The aim was to find the biaxial strain in the (100) plane at which the maximum zone-centre phonon frequency without LO shift of SnO2 (rutile) reached 808.64 cm⁻¹, within 0.90 cm⁻¹. This was determined by calculations with HISS in the unnamed plane-wave code. The runs were restricted to the following settings: -0.75, 0, +0.75 and +1.5 %.

A first calculation at 0 % yielded 814.89 cm⁻¹. The result was too high, and by itself it could not show the direction to take. A run at +0.75 % followed and gave 808.76 cm⁻¹. This was within the tolerance, and the search ended.